Ti2CoW (P4/mmm): solving for the share of Co replaced by Ni that yields a given lattice parameter c

Goal of this workflow: a lattice parameter c of 6.1044 Å (within 0.0050 Å) for Ti2CoW (P4/mmm), reached by adjusting the share of Co replaced by Ni. Each run is a PET-OMat-S calculation in UPET 0.3.1. The set of settings that can be run is fixed to 0, 33.3, 66.7 and 100 %.

To begin, we calculate at 0 %. The result is 6.1709 Å. With the first run at the end of the range already too high, every remaining candidate lies on one side. The workflow picks 33.3 % and obtains 6.1358 Å.

Drawing a straight line through the last two points puts the target near 63 %. We run at 66.7 %, the closest setting we can use, and get 6.1010 Å. That is close enough to 6.1044 Å, and the search ends after three runs.